Calculations with LDA, run in ABINIT 10.8.3, are used to find the biaxial strain in the (0001) plane that gives SiO2 (P3_121) a minimum direct gap of 5.89 eV within 0.01 eV. Structural relaxation had been carried out earlier with PBEsol, not with the method of these calculations. Runs can be carried out at the following settings only: 0, +0.75, +1.5 and +2.25 %.

The initial run at +2.25 % gives a value of 5.82 eV. The first value, obtained at the extreme setting, falls short of the target. Only one side is left open, and the next run, with +1.5 %, gives 5.86 eV.

The last two runs, joined by a straight line, point to about +0.94 %. At +0.75 %, the nearest setting available, the result is 5.89 eV. Since this is within the tolerance, the search is closed, having taken three runs in total.

All runs described above are listed below in the order in which they were made.

| strain (%) | minimum direct gap (eV) |
|---|---|
| 2.25 | 5.82 |
| 1.5 | 5.86 |
| 0.75 | 5.89 |